# Searching among crystals of three elements for a given elastic constant C11

The task was to find which of 11 crystals of three elements had an elastic constant C11 of 349 GPa, within 20 GPa. The elastic constant C11 was calculated with PET-OMat-S in UPET 0.3.1 for one candidate at a time. The table below lists the volume per atom of each candidate, taken from earlier calculations.

<table>
<tr><th>candidate</th><th>structure</th><th>volume per atom (Å³)</th></tr>
<tr><td>Fe2Pd5Pt</td><td>P4/mmm</td><td>14.72</td></tr>
<tr><td>Ga5SbP6</td><td>P3m1</td><td>22.36</td></tr>
<tr><td>BaCaSi4</td><td>P-3m1</td><td>23.49</td></tr>
<tr><td>Fe6CoPt</td><td>P4/mmm</td><td>12.34</td></tr>
<tr><td>In5Sb3As2</td><td>R3m</td><td>33.73</td></tr>
<tr><td>In6SbP5</td><td>P3m1</td><td>27.97</td></tr>
<tr><td>Al2TeSe4</td><td>I4/m</td><td>28.56</td></tr>
<tr><td>Ti4CN3</td><td>I4/mmm</td><td>9.76</td></tr>
<tr><td>Cu2AuSn</td><td>P3m1</td><td>17.20</td></tr>
<tr><td>Hf5C2N3</td><td>I4/mmm</td><td>12.02</td></tr>
<tr><td>NbCo4W</td><td>F-43m</td><td>12.33</td></tr>
</table>

For crystals of three elements, earlier results had shown that a larger volume per atom mostly went with a lower elastic constant C11. The next candidate was chosen with this in mind.

First, Cu2AuSn was calculated, giving an elastic constant C11 of 84 GPa. Since the result was below the target, I moved to a smaller volume per atom and took Ti4CN3 (9.76 Å³). This gave 535 GPa. The last two results, joined by a straight line, pointed to a volume per atom of about 12.83 Å³. The next candidate was therefore Fe6CoPt, with 12.34 Å³, and it gave 282 GPa. From a straight line through the last two results, the target corresponded to a volume per atom of about 11.66 Å³. Among the candidates left, Hf5C2N3 was nearest at 12.02 Å³. Its result was 449 GPa. The value was too high. The next candidate therefore had a larger volume per atom: NbCo4W, with 12.33 Å³, which gave 362 GPa. This was the crystal that was being looked for, so the search ended.